## Finding a crystal with a chosen volume per atom among crystals of space group Fm-3m

There are 12 crystals of space group Fm-3m to choose from. We want one whose volume per atom is 32.458 Å³, within 0.900 Å³, and we calculate one candidate at a time with r2SCAN in VASP. Each candidate comes with a known mean atomic mass, as listed here.

| candidate | mean atomic mass (u) |
|---|---|
| K2TeBrF6 | 40.0 |
| Ni7Sb | 66.6 |
| Ag2SeBr6 | 86.0 |
| BaCaNb2O6 | 45.9 |
| Ba2ScNbSe6 | 88.6 |
| Cs2YAgBr6 | 94.2 |
| Mg2NbAlO6 | 26.4 |
| Li8ICl7 | 26.9 |
| NaTi2BiO6 | 42.4 |
| HfTiCl6 | 54.9 |
| Cu7W | 78.6 |
| Cs2AgAsBr6 | 92.8 |

A trend from earlier results guides the choice. Among crystals of space group Fm-3m, those whose mean atomic mass is higher mostly have a volume per atom that is larger.

Our first calculation is for HfTiCl6. The volume per atom is 29.980 Å³. That is too low, so next we pick a crystal with a higher mean atomic mass: Ni7Sb, at 66.6 u. It gives 11.612 Å³. With Ni7Sb we moved away from the target, not toward it. The mean atomic mass is a guide, not a rule, so the search continues. We are below the target, so the next crystal should have a higher mean atomic mass. Cs2YAgBr6 fits, with 94.2 u, and gives 35.667 Å³. Drawing a straight line through the last two results, we expect the target near a mean atomic mass of 90.5 u. The closest remaining candidate is Ba2ScNbSe6 at 88.6 u, and it gives 27.737 Å³. A linear estimate from the last two results points to a mean atomic mass of about 91.9 u. Among the remaining crystals, Cs2AgAsBr6 is closest at 92.8 u, and it yields 32.944 Å³. The result lies within the tolerance, so we have found the crystal we wanted after five runs.